# Setting the lattice parameter c of Si (I4/mmm) by means of share of Si replaced by Ge

The target is a lattice parameter c of 3.87 Å for Si (I4/mmm), with a tolerance of 0.01 Å. The setting varied is the share of Si replaced by Ge. Each run uses PET-MAD-S 1.6 in UPET. Calculations are available only at 0, 25, 62.5, 87.5 and 100 %.

At 100 %, the first run gives 4.01 Å. A value that is too high came from the first run. That run used a setting at the end of the range. The remaining candidates all lie on one side. 62.5 % comes next. The result is 3.93 Å. By a straight line through the last two results, the target lies at about 34 %. Of the available settings, 25 % is nearest. It yields 3.87 Å. This is within the tolerance. The search ends here.

All runs are collected in the following table. They appear in the order in which they were carried out.

```
share replaced (%)  c (Å)
100                  4.01
62.5                 3.93
25                   3.87
```